### Setting the minimum direct gap of W2SeS3 (single layer) by strain along a shortest lattice vector under uniaxial stress

Target: a minimum direct gap of 1.736 eV for W2SeS3 (single layer), within 0.007 eV. Setting: strain along a shortest lattice vector under uniaxial stress. Method: LDA in PySCF. The structures used here had been relaxed beforehand with a different method, PBE. For this, the options are 0, +1, +2 and +4 %, with nothing outside that list.

Run one is at +2 % and comes out at 1.674 eV.

This is too low, and the right direction is not yet known. At +1 %, the second run gives 1.717 eV.

That moved in the right direction, though not far enough. Going on to 0 % gives 1.735 eV.

Close enough to 1.736 eV, so no further runs are needed.